We determine the strain along [0001] under uniaxial stress for which the density of Si5Ge6Pb (P3m1) comes to 4.644 g/cm³, within 0.005 g/cm³, by a sequence of calculations with PBE in Quantum ESPRESSO. At settings other than -2, -1, 0, +1 and +2 %, no runs could be done.

The calculation at +2 % serves as a starting point and gives 4.538 g/cm³. The current result is too low, and stretching a crystal usually lowers its density. This fixes the side on which the next setting is chosen. At 0 % the calculation gives 4.590 g/cm³. Drawing a straight line through the two most recent results gives an estimate of about -2.1 %. At the nearest available setting, -2 %, the value is 4.641 g/cm³. The deviation from the target is now within the tolerance, and the search is concluded.